Calculations with PBE in the unnamed code are carried out at several values of the pressure until the volume per atom of TiC (rock salt) lies within 0.03 Å³ of 9.83 Å³. Only the settings 0, 0.9, 9 and 15 GPa may be used for the runs.

The initial run is made at 0 GPa and gives 10.17 Å³. The value so far is too high. Since pressure lowers the volume per atom, the next setting is 0.9 GPa, which gives 10.13 Å³.

Drawing a straight line through the two latest results gives roughly 7.65 GPa. The run is made at 9 GPa, the nearest available, and returns 9.83 Å³. The result meets the target within the tolerance, and the search stops here, after three runs.